For Ru (hcp), we look for the thickness of a film with (10-10) faces giving a density of states near the Fermi level of 1.438 states/eV per atom, accepting results within 0.009 states/eV per atom. The calculations use PBEsol in VASP 6.6.1. The permitted settings are fixed at 4.7, 7, 9.3 and 11.7 Å, and no other values can be requested.

The first run, at 11.7 Å, gives 1.145 states/eV per atom.

With the first run at the limit of the range giving too low a value, the remaining settings all lie on one side of it. Of these, 9.3 Å is taken next. The result is 1.276 states/eV per atom.

The last step went the right way but not far enough, so the next run is at 4.7 Å. It gives 1.436 states/eV per atom.

This meets the target of 1.438 states/eV per atom within the tolerance, which concludes the search.